### Finding a crystal with a set Young's modulus among crystals that contain titanium

In this section I try to find which of 15 crystals that contain titanium has a Young's modulus of 177.20 GPa to within 10.00 GPa, calculating the Young's modulus of one candidate after another with PET-OMat-S in UPET. The table below gives the formation energy for each candidate, taken from earlier calculations.

```
candidate	formation energy (eV/atom)
SrTiBePb2 (P4/nmm)	-0.0166
TiVCo4Sn2 (P4/nmm)	-0.2357
Ti5Co11 (P4mm)	-0.2316
TiNbSiGe (Pmmn)	-0.4069
Ti4CN2 (I4/mmm)	-1.3554
TiNbN (P3m1)	-1.1089
TiAs (P6_3/mmc)	-0.9149
HfTi2Te3 (P-62c)	-0.6332
TiIrWMo (F-43m)	-0.3277
HfTi2CrN4 (P2/m)	-1.4218
TiTa2Nb2N5 (P-6m2)	-1.2586
ZrTiSi3Ge (C222)	-0.4907
TiNiBi2S6 (R3)	-0.5167
Ti2CoCu (P4/nmm)	-0.1616
TiNbAl6 (P4/mmm)	-0.4052
```

Among crystals that contain titanium, previous results suggest that when the formation energy is higher, the Young's modulus is mostly lower, so this relation was used to select candidates.

Starting with TiNbN, the Young's modulus comes out as 219.90 GPa.

This is too high, so the next candidate should have a higher formation energy: TiAs, with a formation energy of -0.9149 eV/atom, which gives 171.98 GPa.

This is close enough to the target of 177.20 GPa, so this crystal is the one that was sought, found after two runs.